# Crystals that contain mercury: screening by transverse speed of sound

Which of 9 crystals that contain mercury has a transverse speed of sound of 1.622 km/s, within 0.020 km/s? Candidates are calculated one at a time with SevenNet-l3i5 in SevenNet.

Known volumes per atom of the candidates, taken from earlier calculations:

| candidate | structure | volume per atom (Å³) |
|---|---|---|
| Zn2CdHg3S6 | P3m1 | 24.59 |
| GaAgHg2S4 | Pmn2_1 | 24.63 |
| HgGeSnO | R3m | 24.60 |
| Zn2Hg2TeSe2S | R3m | 27.58 |
| Mg4Hg2TeSe5 | P3m1 | 29.35 |
| Hg6Sb3As | R-3m | 32.26 |
| Be2Hg2SeS3 | P3m1 | 21.05 |
| ZnCdHgS3 | Imm2 | 24.36 |
| Mn2Co4HgGe | R-3m | 12.53 |

Among crystals that contain mercury, a larger volume per atom has mostly gone with a lower transverse speed of sound in earlier results, so the choice is made with that in mind. For Zn2Hg2TeSe2S, the first candidate, the calculated transverse speed of sound is 1.547 km/s. The result lies below the target, so the search moves to a smaller volume per atom. GaAgHg2S4, at 24.63 Å³, gives 1.635 km/s. This is the crystal we were looking for, so the search stops here.